### Tuning the density of OsO2 (rutile) by biaxial strain in the (001) plane

This memo reports a search for the biaxial strain in the (001) plane at which OsO2 (rutile) has a density of 11.433 g/cm³, to within 0.020 g/cm³. All runs use r2SCAN in the unnamed code. Only the following settings can be checked: 0, +1, +2 and +3 %.

Run 1 was made at 0 % and gave 11.587 g/cm³. Current result: too high. It is known that stretching a crystal usually lowers its density. That points to +2 %, which gives 11.286 g/cm³.

The next setting comes from a straight line through the last two runs, which hits the target at roughly +1.0 %. Nearest available is +1 %, with 11.435 g/cm³. That is within tolerance of the target, so the search stops here.